The question addressed here is at which pressure the mean nearest-neighbour distance of TiCo2Sn (Heusler) reaches 2.613 Å, within 0.001 Å. It is answered by PBE calculations in VASP 6.6.1. Only the settings 0, 1.5, 3 and 4.5 GPa are accessible to the calculations.

Starting at 0 GPa, the calculation returns 2.636 Å. The current value is too high. It is known that pressure usually brings the atoms closer together. The search therefore moves to 1.5 GPa, which yields 2.628 Å. From a linear estimate based on the last two runs, the target lies at about 4.3 GPa. The next run is therefore made at 4.5 GPa, the nearest available setting, and gives 2.613 Å. The result is within the tolerance, so the search is complete after three runs.